Matching a wanted band gap among crystals of space group P-4m2 that contain selenium

Our goal is a crystal with a band gap of 0.6 eV, within 0.1 eV, among 11 crystals of space group P-4m2 that contain selenium. With PBEsol in FLEUR MaX-R8.1, we calculate one candidate at a time until we find one. The crystal structures used here had been relaxed beforehand with PBE.

To guide the choice, the table below lists the mean atomic mass of each candidate, which is already known.

```
candidate   mean atomic mass (u)
Be2SeS                     32.26
Hg2TeSe                   151.94
ZnCdSe2                    83.93
MgCu2Se2                   61.87
Cd2SeS                     83.96
MgZnSe2                    61.91
ZrSnSe4                    87.64
Mg2TeSe                    63.80
Mg2SeS                     39.91
Zn2SeS                     60.45
La2MoSbSe2                108.91
```

We can guide the search with a trend seen in earlier results for crystals of space group P-4m2 that contain selenium: where the mean atomic mass is higher, the band gap is mostly smaller.

The calculation for Mg2TeSe, our first candidate, yields 1.8 eV.

Since we are above the target, the next candidate should have a higher mean atomic mass. We choose La2MoSbSe2, whose mean atomic mass is 108.91 u, and get 0.0 eV.

A straight line through the last two results puts the target at a mean atomic mass of about 93.87 u. Of the candidates left, ZrSnSe4 is closest, at 87.64 u. It gives 0.0 eV.

Too low. A crystal with a lower mean atomic mass should bring us closer, so we try ZnCdSe2 with 83.93 u, which gives 0.6 eV.

The search among the crystals is complete, since this one meets the target of 0.6 eV.